# Search among crystals that contain antimony for a wanted minimum direct gap

The task was to find which of 10 crystals that contain antimony had a minimum direct gap of 0.289 eV, within 0.020 eV. The minimum direct gap was calculated with PBEsol in FLEUR for one candidate at a time. The geometries came from an earlier relaxation with rev-vdW-DF2.

The known mean atomic mass of each candidate is given below.

| candidate | structure | mean atomic mass (u) |
|---|---|---|
| GeBi2Sb2Te7 | P-3m1 | 135.6 |
| Ge2Sb2Te5 | P-3m1 | 114.1 |
| Sb2S3 | Pnma | 67.9 |
| Sc2GeSb2S7 | P-3m1 | 52.5 |
| Sc2GeSb2Te7 | P-3m1 | 108.3 |
| ScGe2SbTe5 | P3m1 | 105.6 |
| GeSb2Te2S2 | R3m | 90.8 |
| SnBiSbTe4 | R3m | 137.1 |
| Sc2GeSb2Se7 | P-3m1 | 79.9 |
| Ge2BiSbSe5 | P3m1 | 96.8 |

Earlier results for crystals that contain antimony showed that those with a higher mean atomic mass mostly had a smaller minimum direct gap, and this guided the choice of candidates. First, SnBiSbTe4 was calculated, giving a minimum direct gap of 0.202 eV. The value fell short of the target, so the search turned to a crystal with a lower mean atomic mass, Ge2Sb2Te5 at 114.1 u. The result was 0.284 eV. With this result close enough to 0.289 eV, the search among the crystals was complete.